## Finding the biaxial strain in the (010) plane at which Mn5FeSn2 (Amm2) reaches a given density

At what biaxial strain in the (010) plane does the density of Mn5FeSn2 (Amm2) reach 8.778 g/cm³, to within 0.030 g/cm³? We answer this with calculations using PBE in the unnamed plane-wave code. Only the settings -2.4, -1.2, 0, +1.2 and +2.4 % are open to calculation, so the search proceeds over this list alone.

At 0 %, the starting point, the result is 8.543 g/cm³. At this stage the value is too low. It is known that stretching a crystal usually lowers its density, and so the setting −2.4 % should bring the value closer to the target. The run gives 8.776 g/cm³. At −2.4 % we obtain 8.776 g/cm³, within the tolerance of the target, and the search is complete after two runs.